Which of the crystals of two elements has the wanted volume per atom

We seek, among 17 crystals of two elements, one with a volume per atom of 15.3 Å³ (tolerance 1.0 Å³). Candidates are calculated one by one with PBE in VASP.

Known values of mean atomic mass for the candidates:

```
candidate        mean atomic mass (u)
SnO2 (Pa-3)                        50
BAs2 (P4/mmm)                      54
InC2 (P4/mbm)                      46
CaCl (wurtzite)                    38
WP (CsCl type)                    107
RbY2 (P6/mmm)                      88
HfO7 (Fm-3m)                       36
In3As (P4/mmm)                    105
SbC (P4/mmm)                       67
LaB6 (R-3m)                        29
BeB (Cmcm)                         10
BTe (rock salt)                    69
GdO (WC type)                      87
Zr2Cl (P4/mbm)                     73
Bi2Te5 (P-3m1)                    151
Zr7B (R-3)                         81
Hg2O (Cmc2_1)                     139
```

For crystals of two elements, earlier results show the volume per atom is mostly larger where the mean atomic mass is higher. That points the way.

Starting with LaB6, the calculated volume per atom is 13.1 Å³.

Below target, so the next candidate has a higher mean atomic mass. This is HfO7, at 36 u, giving 8.6 Å³.

Against expectation, HfO7 moved away from the target. The mean atomic mass is therefore not decisive on its own. The search continues. Since the value falls short of the target, we choose a higher mean atomic mass: SbC (67 u), which gives 15.5 Å³.

The result agrees with the target of 15.3 Å³ within the tolerance, so this is the crystal sought.